Search among crystals of two elements for a target band gap

To identify which of 12 crystals of two elements had a band gap of 1.38 eV within 0.10 eV, the candidates were calculated individually with TASK in VASP. The calculations used structures that had previously been relaxed with HSE06. Values of the mean atomic mass, already known for every candidate, are given in the table below.

| candidate | structure | mean atomic mass (u) |
|---|---|---|
| ZrO2 | rutile | 41.1 |
| ScN | zinc blende | 29.5 |
| ZnTe | P6_422 | 96.5 |
| MoO2 | fluorite | 42.6 |
| SnS2 | Fd-3m | 60.9 |
| La2O3 | P-3m1 | 65.2 |
| CaF2 | fluorite | 26.0 |
| HgTe | P3_221 | 164.1 |
| GaAs | wurtzite | 72.3 |
| HfSe2 | Pca2_1 | 112.1 |
| InP | wurtzite | 72.9 |
| MgSe | wurtzite | 51.6 |

Earlier work on crystals of two elements had shown a general tendency for a higher mean atomic mass to accompany a smaller band gap, and the search followed this tendency.

For La2O3, the first candidate, the calculated band gap was 5.21 eV.

As the value exceeded the target, the next candidate was HfSe2, whose mean atomic mass was higher at 112.1 u. The result was 1.63 eV.

The value lay above the target, so the search moved to a higher mean atomic mass. For HgTe, with 164.1 u, the calculation gave 1.41 eV.

This crystal satisfied the requirement of 1.38 eV, and the search closed after three runs.